# Search over share of Cd replaced by Mg for a target effective hole mass in Cd3Se2S (Cmc2_1)

The task was to find the share of Cd replaced by Mg at which the effective hole mass of Cd3Se2S (Cmc2_1) reached 0.283 mₑ, within 0.030 mₑ. This was determined with PBEsol calculations in VASP. The calculations could be set up at 0, 33.3, 66.7, 83.3 and 100 % and at no other settings.

The search started at 66.7 %, which gave 0.471 mₑ. The result exceeded the target, and a single run did not show which way to go. A second run at 83.3 % gave 0.563 mₑ. A straight-line estimate through the last two results gave roughly 33 %. Rounded to the nearest available setting, 33.3 %, this yielded 0.359 mₑ. By linear estimate from the two latest runs, the target lay near 15 %. The next run used 0 % and gave 0.229 mₑ. The search was closed with no setting inside the tolerance. Results for 0 % and 33.3 %, which were neighbours in the available set, lay on either side of 0.283 mₑ. 0 % gave the closer value, 0.229 mₑ. A straight-line fit between them reached the target at approximately 14 %.